This section concerns the biaxial strain in the (0001) plane needed for the density of Ga2PN (P3m1) to reach 4.82 g/cm³, within a tolerance of 0.01 g/cm³. I ran PBE calculations in VASP at successive settings. Calculations can be carried out only at the following settings: -1, 0, +1 and +2 %.

My first run used 0 % and gave a value of 4.74 g/cm³.

The value obtained so far was too low. Since stretching a crystal usually lowers its density, I chose -1 % as the next setting, which gave 4.82 g/cm³. With this value inside the tolerance, I stopped the search after two runs in total.